For GaInSb2 (P3m1), the strain along [11-20] under uniaxial stress giving a volume per atom of 31.218 Å³, within 0.020 Å³, was sought. The runs used PET-OMAD-S in UPET. Runs were available for -3, -2, -1 and 0 %, and only for these.

The search began at 0 %, which gave 31.531 Å³. The value so far was too high. Because stretching a crystal usually gives it more volume, the next run used −1 %, which gave 31.385 Å³. A linear estimate from the last two runs put the target at about −2.1 %. The run was made at −2 %, the closest setting available, and gave 31.229 Å³. This lay close enough to 31.218 Å³, and the search was ended after three runs.